## Determination of the biaxial strain in the (001) plane at which Zr2SiGeS2 (P-4m2) attains a specified maximum zone-centre phonon frequency without LO shift

A value of the biaxial strain in the (001) plane is sought for which Zr2SiGeS2 (P-4m2) has a maximum zone-centre phonon frequency without LO shift of 310.9 cm⁻¹, within 0.5 cm⁻¹. The maximum zone-centre phonon frequency without LO shift is calculated with PET-OMat-S using UPET 0.3.1. Calculations are available only at the settings -1.6, -0.8, 0, +0.8 and +1.6 %.

Starting at 0 %, the calculation yields 309.9 cm⁻¹. This is too low. Since one run does not show which direction to take, a second run is made at -0.8 %, giving 311.1 cm⁻¹. The result agrees with the target, 310.9 cm⁻¹, to within the tolerance. The search is therefore stopped.